Which of 9 crystals of space group I4/mmm comes to a refractive index of 2.03, within 0.01? Calculations with PBEsol in the unnamed plane-wave code, made one candidate at a time, answer this.

I list below the minimum direct gap of the candidates, as known from earlier calculations.

\begin{tabular}{lr}
\hline
candidate & minimum direct gap (eV) \\
\hline
Ba2GeO4 & 3.0 \\
Ba2PbO4 & 1.9 \\
Ba2HfO4 & 3.5 \\
Li3SbO4 & 2.4 \\
Th2SN2 & 1.9 \\
Sr2TiO4 & 2.1 \\
BaO2 & 2.1 \\
Ba2ZrO4 & 3.1 \\
K2MgH4 & 3.7 \\
\hline
\end{tabular}

The choice was guided by earlier results for crystals of space group I4/mmm, in which a larger minimum direct gap mostly came with a lower refractive index.

1. I began with Ba2PbO4, which gave 2.27.
2. As the result was above the target, the next candidate needed a larger minimum direct gap. Li3SbO4, with 2.4 eV, gave 2.03.

Its value matches the target of 2.03 within the tolerance, so this is the crystal I was looking for.